Here the task is to find the biaxial strain in its plane that brings the minimum direct gap of SnO (single layer) to 2.46 eV, with a tolerance of 0.04 eV. The runs are done with PBEsol in GPAW 26.7.0. Before these calculations, the structures had been relaxed with another method, namely PBE. The runs I have available cover 0, +1.5, +3 and +6 % and nothing in between.

I begin at 0 %, which gives 2.98 eV.

My first run used a setting at one end of the range, and the value came out too high. That leaves settings on one side only, so I try +1.5 % next, which gives 2.71 eV.

Drawing a straight line through the last two results, I expect the target near +2.9 %. I take the closest available setting, +3 %, and get 2.48 eV.

This is close enough to the target of 2.46 eV, and the search ends after three runs.